Calculations with MACE, using MACE-MPA-0, are performed candidate by candidate in order to find which of 11 crystals of space group P4/mmm has an elastic constant C44 of 66.8 GPa, within 5.0 GPa. The volume per atom of every candidate is already known from previous calculations. The values are as follows.

| candidate | volume per atom (Å³) |
|---|---|
| InPt2Ir | 16.253 |
| TiCo2PdSi8 | 14.493 |
| Fe2Mo2N | 11.995 |
| Co2Ni9Pt | 11.399 |
| Li6BrClO2 | 12.412 |
| La3TiAl2O9 | 11.516 |
| InPbS2 | 25.162 |
| PrTiSO2 | 15.106 |
| TiTa2VC4 | 10.410 |
| Fe8Co7Ni | 11.679 |
| CoNiB2 | 7.668 |

In earlier results for crystals of space group P4/mmm, the volumes per atom and elastic constants C44 have mostly moved in opposite directions, a larger volume per atom usually meaning a lower elastic constant C44. The selection follows this pattern. We begin with PrTiSO2, which gives 18.2 GPa. This is too low, so a crystal with a smaller volume per atom is taken next: TiTa2VC4, whose volume per atom is 10.410 Å³. It gives 180.7 GPa. A straight line through the last two results puts the target at a volume per atom of about 13.702 Å³. Of the remaining candidates, TiCo2PdSi8 comes nearest (14.493 Å³), and it gives 73.5 GPa. Taken together, the results so far and the rule that guided the search require the sought crystal to have a volume per atom between 14.493 Å³ and 15.106 Å³, yet none of the candidates still untried falls within that interval. The closest result, 73.5 GPa, was that of TiCo2PdSi8.